Which of 14 crystals of space group P-62m has an elastic constant C44 of 16.3 GPa, within 4.0 GPa? The elastic constant C44 is calculated for one candidate at a time, with PBEsol in the unnamed code.

Earlier calculations give the volume per atom of each candidate. The table lists them.

| candidate | volume per atom (Å³) |
|---|---|
| Fe6Ge2B | 10.98 |
| TiTaGe | 15.96 |
| Al2Ir | 14.40 |
| YMgAg | 22.61 |
| BaLiP | 24.82 |
| Ca6SeS5 | 23.16 |
| Ti3Ta3SiGe2 | 15.75 |
| BaI2 | 39.97 |
| Fe6Ge2C | 10.73 |
| YCdPd | 20.92 |
| Sc3Al3Ga2Ru | 17.28 |
| CaLiP | 18.83 |
| Pd5Mo | 14.53 |
| Zr3Ti3SiGe2 | 17.49 |

The choice is guided by earlier results. In crystals of space group P-62m, a larger volume per atom mostly comes with a lower elastic constant C44.

First up: YMgAg, with an elastic constant C44 of 21.9 GPa.

Above target, so the search turns to a larger volume per atom. Ca6SeS5 has 23.16 Å³ and gives 37.1 GPa.

For Ca6SeS5, the value went the wrong way. So volume per atom alone does not decide the result. We continue. Since the result lies above the target, we turn to a crystal with a larger volume per atom, namely BaLiP (24.82 Å³), which yields 31.2 GPa.

Too high. We move to a larger volume per atom and pick BaI2 (39.97 Å³). The result is 13.9 GPa.

This is within the tolerance. It is the crystal we were looking for.